**Determination of the pressure giving a set lattice parameter a for BeSO4 (I-4)**

Question: at which pressure does the lattice parameter a of BeSO4 (I-4) reach 4.589 Å, within 0.010 Å? Answered by calculations with AM05 in VASP. Runs can be made only at 0, 1.5, 3 and 4.5 GPa.

Run 1 (1.5 GPa): 4.485 Å. It is known that pressure usually shortens the lattice parameters. With the value too low, the search moves to 0 GPa, which gives 4.587 Å. The result lies within the tolerance around the target 4.589 Å. The search stops after two runs.